**Density of NiSbTe4 (P2/m) as a function of biaxial strain in the (010) plane**

For NiSbTe4 (P2/m), the density is to be brought to 7.58 g/cm³, within 0.01 g/cm³, by choice of biaxial strain in the (010) plane. Each run is a calculation with PBE+D3(BJ) in GPAW 26.7.0. The calculations are restricted to the settings -1.6, -0.8, 0, +0.8 and +1.6 %.

Starting at 0 % gives 7.43 g/cm³.
The current result is too low. It is known that stretching a crystal usually lowers its density. The search therefore moves to -0.8 %, which yields 7.51 g/cm³.
The linear estimate from the last two runs is about -1.50 %. The next run is at the nearest setting, -1.6 %, and gives 7.58 g/cm³.
The deviation from the target 7.58 g/cm³ is within the tolerance. The search ends here.